Which of 9 crystals of three elements reaches a band gap of 1.29 eV, within 0.07 eV? rSCAN calculations in VASP test one candidate at a time. All crystal structures had been relaxed with another method, r2SCAN, before these runs.

The table gives the known mean atomic mass for every candidate.

```json
[
  {"candidate": "Cs2PdF6", "structure": "Fm-3m", "mean atomic mass (u)": 54},
  {"candidate": "Sc2SnTe4", "structure": "I-4m2", "mean atomic mass (u)": 103},
  {"candidate": "ZnCdSe2", "structure": "Pmn2_1", "mean atomic mass (u)": 84},
  {"candidate": "Si4GeC5", "structure": "Imm2", "mean atomic mass (u)": 25},
  {"candidate": "Si4SnC5", "structure": "Imm2", "mean atomic mass (u)": 29},
  {"candidate": "Si5Sn3C4", "structure": "Pm", "mean atomic mass (u)": 45},
  {"candidate": "Al3NiRu2", "structure": "Cmmm", "mean atomic mass (u)": 57},
  {"candidate": "Hg5Se2S3", "structure": "Cm", "mean atomic mass (u)": 126},
  {"candidate": "Pt2WMo5", "structure": "P-4m2", "mean atomic mass (u)": 132}
]
```

Among crystals of three elements, those whose mean atomic mass is higher have mostly shown a smaller band gap in earlier results. The search uses this as a guide.

1. The first candidate, Al3NiRu2, gives 0.00 eV.
2. The result is too low. Next comes Si4GeC5, whose mean atomic mass is lower (25 u). It gives 1.72 eV.
3. From the last two results, a straight line points to a mean atomic mass near 33 u. Si4SnC5 is nearest among those left, with 29 u, and gives 1.24 eV.

The result meets the target of 1.29 eV, which ends the search with this crystal.